Here the question is which of 14 crystals that contain antimony reaches an elastic constant C12 of 15.8 GPa, within 1.0 GPa. The candidates are calculated with PET-MAD-S 1.6 in UPET 0.3.1, one at a time. The following table shows the mean nearest-neighbour distance of the candidates, as found in earlier calculations.

| candidate | mean nearest-neighbour distance (Å) |
|---|---|
| Cs2AuSbBr6 (P4/mmm) | 2.97 |
| K5Sr2Sb3 (I4/mmm) | 3.55 |
| Ga3In2AuSb6 (P3m1) | 2.68 |
| LiTa2SbN4 (I-4m2) | 2.20 |
| K2Be2SbAs (P-6m2) | 2.72 |
| Ga4Sb3P (P-43m) | 2.51 |
| Ga2In2Sb3P (R3m) | 2.63 |
| Cs2AuSbCl6 (P4/mmm) | 2.81 |
| Ga2BSb2As (P3m1) | 2.35 |
| Na6BiSb (P-6m2) | 3.13 |
| AlGa2SbP2 (P3m1) | 2.41 |
| AuSbTe2 (R3m) | 2.89 |
| Al2SbP (P-4m2) | 2.48 |
| AlIn2Sb2As (I-4m2) | 2.67 |

Among crystals that contain antimony, earlier results show a general pattern: where the mean nearest-neighbour distance is larger, the elastic constant C12 is mostly lower. This helps guide the search.

Our first choice is Ga4Sb3P, and its elastic constant C12 turns out to be 39.7 GPa. This is above the target. A larger mean nearest-neighbour distance should help. K2Be2SbAs has a mean nearest-neighbour distance of 2.72 Å, and its result is 25.5 GPa. A straight line through the last two results puts the target at a mean nearest-neighbour distance of about 2.86 Å. Of the remaining candidates, AuSbTe2 comes nearest, with 2.89 Å, and gives 32.4 GPa. Contrary to the rule of thumb, AuSbTe2 takes us further from the target. This shows that the mean nearest-neighbour distance is not the only thing that matters, and we go on. To bring the result down, a crystal with a larger mean nearest-neighbour distance is chosen, namely Na6BiSb at 3.13 Å, and it yields 15.8 GPa. Since the result lies within the tolerance of the target, this is the crystal we were searching for.